Using VASP with PBE+D3(BJ), candidates among 12 crystals that contain tin are calculated one by one until one has a minimum direct gap of 1.51 eV, within 0.08 eV. Each candidate already has a calculated formation energy. These are:

\begin{tabular}{lrr}
\hline
candidate & structure & formation energy (eV/atom) \\
\hline
SrSnO3 & P6\_3mc & -2.124 \\
Sn4Se5S3 & Pm & -0.422 \\
Sn5Se8S2 & P-3m1 & -0.393 \\
MgSnO2 & Pmm2 & -1.821 \\
TiSn3Se5S3 & P3m1 & -0.592 \\
ZnSn5O6 & Pm & -1.300 \\
SiSn4Se10 & P-3m1 & -0.333 \\
SiSn3Se6S2 & P-3m1 & -0.370 \\
SnS2 & I4/m & -0.415 \\
Sn4SeS7 & Cm & -0.506 \\
HfSnF8 & P2 & -3.002 \\
ZrTiSn2S8 & P2 & -0.963 \\
\hline
\end{tabular}

Guide for the choice: in earlier results for crystals that contain tin, a higher formation energy mostly comes with a smaller minimum direct gap.

The first calculation, for HfSnF8, gives 4.09 eV. The result is above target. Next comes ZrTiSn2S8, whose formation energy is higher at −0.963 eV/atom, and it gives 0.28 eV. Linear estimate: target at a formation energy near −1.621 eV/atom. Of the remaining candidates, MgSnO2 at −1.821 eV/atom comes closest. Result: 1.46 eV. Close enough to 1.51 eV, so this crystal is the answer. Stopped after three runs.